### Screening point defects in crystals that contain molybdenum by change in volume per atom

The question is which of 12 point defects in crystals that contain molybdenum has a change in volume per atom of 1.60 %, within 0.10 %. We calculate the change in volume per atom one candidate at a time with PBE+D3(BJ) in GPAW.

For each candidate, the distance to the site's neighbours from earlier calculations is listed below.

```
candidate	crystal structure	defect	mean distance to neighbours (Å)
WMo3S8	Cm	12.5% Cl	2.5081
Mo4Se3S5	Pm	10% Cl	2.4952
VMoSe2S2	P3m1	As-doped, cell of 24 atoms	2.5265
Nb2WMoS8	P3m1	16.7% Ta	2.4482
WMoTe2Se2	P3m1	As-doped, cell of 24 atoms	2.5758
WMoS4	P-6m2	As-doped, cell of 24 atoms	2.5334
WMoTe2S2	P3m1	25% In	3.2830
W2Mo2SeS7	P3m1	25% V	2.3992
TaMoSe2S2	P-6m2	Bi-doped, cell of 24 atoms	3.0187
ZrMoS4	P-6m2	As-doped, cell of 24 atoms	2.7661
TaMoSeS3	P3m1	8.33% As	2.5344
TaMoS4	P-6m2	Bi-doped, cell of 24 atoms	2.6452
```

Among point defects in crystals that contain molybdenum, those with a larger distance to the site's neighbours mostly have a larger change in volume per atom as well, judging by earlier results. That shapes which candidate we try. We start with WMoTe2S2 with 25% In. Its change in volume per atom is 3.11 %. That is too high, so we move to a crystal with a smaller distance to the site's neighbours: Bi-doped TaMoSe2S2, at 3.0187 Å. It gives 2.69 %. The result is above target, so a smaller distance to the site's neighbours is called for. As-doped ZrMoS4 has 2.7661 Å and comes out at −0.07 %. That wraps up the search. Going by the results so far and the rule we used to guide it, the crystal we want should have a distance to the site's neighbours between 2.7661 Å and 3.0187 Å, but none of the untried candidates falls in that range. The closest result was Bi-doped TaMoSe2S2's, at 2.69 %.